This search looks for the share of Ba replaced by Sr that brings the Debye temperature of BaLiP (P6_3/mmc) to 320.5 K, within 4.0 K, using PET-OMAD-S in UPET. Calculations are available at 0, 25, 50, 75 and 100 % and at no other settings.

Starting at 0 %: 301.8 K.

Since the first run was at the end of the range and already came out too low, the search can move in one direction only. 50 % gives 336.3 K.

A linear estimate from the last two runs points to about 27 %. The closest available setting, 25 %, gives 320.0 K.

Target reached within the tolerance after three runs, so no further runs are needed.

Table of these runs, chronological:

| share replaced (%) | elastic Debye temperature (K) |
|---|---|
| 0 | 301.8 |
| 50 | 336.3 |
| 25 | 320.0 |